# Search of crystals that contain germanium for a specified value of band gap

This section describes a search among 12 crystals that contain germanium for one whose band gap equals 5.549 eV, within 0.200 eV. Each candidate is calculated individually with HSE06@PBE in GPAW. The crystal structures used in these calculations had previously been relaxed with rev-vdW-DF2. Each candidate is listed below together with its mean atomic mass, which is already known.

```
candidate,structure,mean atomic mass (u)
MgGe3O4,Amm2,38.27
Ge3PbTeSe2S,Pm,92.84
Ge3SnSe2S2,Imm2,69.83
Hf2CdGeCl12,R-3m,60.46
AlGe2SbSe5,P3m1,76.54
Ge3SnI8,P-6m2,112.65
CaGeCl4,P4/nmm,42.42
Ge2NCl,Pmn2_1,48.68
MgGeF4,Pmn2_1,28.82
GeSe2,I-42d,76.86
ZrZnGe2O5,P3m1,42.43
GeSnTe2,P2_1/m,111.63
```

Previous calculations on crystals that contain germanium show a tendency for the band gap to be smaller when the mean atomic mass is higher. This tendency informs the choice of the next candidate.

Starting with Ge2NCl, the result obtained is 1.268 eV. As the result is too low, a candidate with a lower mean atomic mass is taken next. For MgGeF4 (28.82 u), the calculation gives 5.535 eV. This is the crystal that was sought, and the search concludes here.